The task is to find the biaxial strain in the (001) plane that brings the volume per atom of BrF3 (Cmc2_1) to 17.18 Å³. A deviation of up to 0.02 Å³ is accepted. We use PBE+D3(BJ) in VASP 6.6.1. The calculations can be done at -0.5, 0, +0.5 and +1 % only.

First, a run at +0.5 %. It gives 17.06 Å³.

The value so far is too low. It is known that stretching a crystal usually gives it more volume. The next run therefore used +1 % and gave 17.17 Å³. This is within the tolerance, and the search ends.